The question here is at which share of Ti replaced by Sn the band gap of TiSiO4 (P2) reaches 3.421 eV, within 0.070 eV. Calculations with PBEsol in VASP are used to answer it. Calculations can be run only at the following settings: 0, 33.3, 66.7 and 100 %.

We start at 33.3 %, which gives 3.652 eV. Since the result is too high and the direction is not known from a single run, we try 0 %. This gives 4.009 eV. From the last two runs, a linear estimate places the target near 55 %. The run at 66.7 %, the nearest available setting, gives 3.380 eV. This meets the tolerance, and no further runs are needed.